**Adjusting biaxial strain in the (0001) plane to reach a target in-plane stress for GeSnSe2 (R-3m)**

Using r2SCAN in the unnamed code, I search for the biaxial strain in the (0001) plane that gives GeSnSe2 (R-3m) an in-plane stress of 0.947 GPa, with a tolerance of 0.090 GPa. The available settings are -1, -0.5, +0.5 and +1 %. I cannot run the calculation at any other value.

My first run is at +0.5 % and gives 0.461 GPa. At this point the result was too low. It is known that more stretching needs more tensile stress, so the next run used +1 % and gave 0.909 GPa. With that, the target is met and no further runs are needed.